Using PET-MAD-S 1.6 in UPET, we search for the biaxial strain in the (001) plane at which the mean nearest-neighbour distance of Hf4CN3 (Cmmm) equals 2.273 Å to within 0.001 Å. The only settings at which we can run the calculation are -1, -0.5, 0, +0.5 and +1 %.

The first run, at 0 %, gives 2.266 Å.
To correct a value that is too low, we use the fact that stretching a crystal usually moves its atoms apart. It points to +0.5 % as the next setting, for which we find 2.270 Å.
By a linear estimate from the last two runs, the target should lie at about +0.88 %. The run at +1 %, the nearest setting available, gives 2.275 Å.
The search ends without a setting that hits the target. The results for the neighbouring settings +0.5 % and +1 % bracket 2.273 Å, but neither lies within the tolerance. Interpolating linearly between them, the target would be reached at about +0.80 %, while the closest actual result is that of +1 %, 2.275 Å.